Find, among 11 crystals of the CsCl type, one with a transverse speed of sound of 2.88 km/s within 0.06 km/s. Each candidate is calculated in turn with PET-OMat-S in UPET 0.3.1.

Known beforehand is the mean atomic mass of every candidate:

| candidate | mean atomic mass (u) |
|---|---|
| VFe | 53.39 |
| MnFe | 55.39 |
| ZrRu | 96.15 |
| ScAg | 76.41 |
| ZrNi | 74.96 |
| MnAu | 125.95 |
| FeCo | 57.39 |
| HfCo | 118.71 |
| InCo | 86.88 |
| YRh | 95.91 |
| MoSi | 62.02 |

Earlier results for crystals of the CsCl type show that a higher mean atomic mass mostly goes with a lower transverse speed of sound. This guides the choice.

The search begins with YRh, giving 2.35 km/s.

To bring the value up, we choose a lower mean atomic mass. ScAg has 76.41 u and gives 1.92 km/s.

The result for ScAg moved away from the target, against the rule of thumb, so mean atomic mass is not all that counts. The search goes on. Since the value is too low, MnFe follows, its mean atomic mass being lower at 55.39 u. It yields 3.12 km/s.

The last two results, on a straight line, meet the target at a mean atomic mass of about 59.59 u. Nearest among those left: FeCo, 57.39 u, giving 3.08 km/s.

Since the value is too high, MoSi follows, its mean atomic mass being higher at 62.02 u. It yields 2.87 km/s.

This crystal meets the tolerance and ends the search.